PBEsol calculations in VASP locate the biaxial strain in the (100) plane that gives YSc4InN6 (Cm) a volume per atom of 11.81 Å³, within 0.02 Å³. The available runs cover -1, 0, +1 and +2 % and no settings in between.

We start at 0 % and obtain 11.96 Å³.
The current result is too high, and stretching a crystal usually gives it more volume. The search therefore tries −1 % next and obtains 11.80 Å³.
That meets the target of 11.81 Å³ within the tolerance, and the search stops.
Interpolation places exactly 11.81 Å³ at about −0.94 %.